Tuning the minimum direct gap of Mg2GeO4 (spinel) through the pressure

To find the pressure at which Mg2GeO4 (spinel) attains a minimum direct gap of 3.496 eV, within 0.020 eV, we performed a series of optB88-vdW calculations with CP2K 2026.2. Since runs are possible only at 0, 3, 6 and 9 GPa, the answer is restricted to these values.

The search started from 0 GPa, which gives a value of 3.086 eV. With the first run at the edge of the range giving too low a value, the search could continue in one direction only, and the run at 6 GPa then gave 3.362 eV. Drawing a straight line through the last two points suggests that the target is reached at roughly 8.9 GPa. At the nearest available setting, 9 GPa, the calculation yields 3.489 eV. This is close enough to the target of 3.496 eV to fall within the tolerance, which ended the search.

The table below lists all of the runs described above in the order in which they were performed.

| pressure (GPa) | minimum direct gap (eV) |
|---|---|
| 0 | 3.086 |
| 6 | 3.362 |
| 9 | 3.489 |